**Finding the strain along [100] under uniaxial stress that gives TaW2Si4Ge2 (Cm) its wanted mean nearest-neighbour distance**

The aim is to find the strain along [100] under uniaxial stress at which TaW2Si4Ge2 (Cm) attains a mean nearest-neighbour distance of 2.5992 Å, to within 0.0020 Å. Calculations with PBEsol in VASP provide the answer. Only the settings -2, -1, 0, +1 and +2 % enter the calculations, so the answer must come from among them.

The first run, at 0 %, gives 2.6396 Å. The search now has a value that is too high. Because stretching a crystal usually moves its atoms apart, it turns to −1 %, and this run produces 2.6228 Å. The linear estimate from the last two runs points to about −2.4 %. We run the nearest available setting, −2 %, and obtain 2.5997 Å. The value now falls within the tolerance, which ends the search after three runs.